Calculations at the PBEsol level in the unnamed plane-wave code are used here to find, one by one, which of 9 films with (11-20) faces has a minimum direct gap of 1.451 eV, within 0.100 eV.

Earlier calculations already provide mean nearest-neighbour distance for all candidates, summarised in this table.

```
candidate         crystal structure                    film  mean nearest-neighbour distance (Å)
AlGa3InP5(11-20)                R3m                   7.8 Å                               2.3529
RbBrO3(11-20)                   R3m                   6.1 Å                               1.9081
LiSbO3(11-20)                   R-3                   5.2 Å                               1.9436
ZnHgSeS(11-20)                 P3m1                  10.1 Å                               2.4001
GaAlP2(11-20)                   R3m                   9.6 Å                               2.3394
ZnBeS2(11-20)                   R3m                   7.2 Å                               2.1060
Ga4SbAsP2(11-20)                R3m                   4.0 Å                               2.3624
MgZn2P2(11-20)                    –  8 Å, Zn at the surface                               2.4238
In2O3(11-20)                   R-3c                   5.5 Å                               2.0817
```

For films with (11-20) faces, earlier results indicate that minimum direct gap mostly falls where mean nearest-neighbour distance is larger. The search uses this to pick candidates.

For the first candidate, ZnHgSeS(11-20), the minimum direct gap comes out at 1.048 eV. Since the result is too low, GaAlP2(11-20) is chosen next for its smaller mean nearest-neighbour distance of 2.3394 Å, and it gives 1.412 eV. This crystal is the one that was looked for, and the search ends here.